Calculations with PBEsol, performed with VASP, are used to establish at which biaxial strain in the (001) plane the mean nearest-neighbour distance of CoCu3 (Cmmm) comes to 2.421 Å within 0.003 Å. The settings open to calculation are restricted to -1.5, 0, +1.5 and +3 %.

A first calculation is made at 0 %, giving 2.445 Å. The value obtained is too high. To establish which way to go, a further run is carried out at +3 %, which yields 2.404 Å. A linear estimate from the last two runs places the target at about +1.8 %. The run is therefore made at +1.5 %, the nearest available setting, and yields 2.422 Å. With this result the target of 2.421 Å is reached within the tolerance, and the search is ended.